The target is a minimum direct gap of 5.167 eV, with a tolerance of 0.100 eV. There are 10 crystals that contain sodium to choose from. Each minimum direct gap comes from an r2SCAN+rVV10 calculation in VASP 6.6.1.

The table below lists the mean nearest-neighbour distance of each candidate. These values come from earlier calculations.

```
candidate         structure  mean nearest-neighbour distance (Å)
Na2AlGaS4               I-4                                 2.38
KNaTa2O6               Amm2                                 2.14
NaCdF3     cubic perovskite                                 2.36
NaCNO                    Cm                                 1.49
NaTl2RhF6             Fm-3m                                 2.21
NaTa2AgO6              Amm2                                 2.13
NaMgAs               P4/nmm                                 2.76
Na2PtH4              I4/mmm                                 1.88
Na2Te              P6_3/mmc                                 3.14
NaTlS2                 R-3m                                 2.76
```

The choice of candidate relies on earlier results for crystals that contain sodium. In those results, the minimum direct gap is mostly smaller where the mean nearest-neighbour distance is larger.

The first candidate is NaMgAs. Its minimum direct gap comes out as 1.707 eV. The value is too low. The next crystal, NaCNO, has a smaller mean nearest-neighbour distance of 1.49 Å. The result is 5.194 eV. The search is complete after two runs. This crystal meets the target.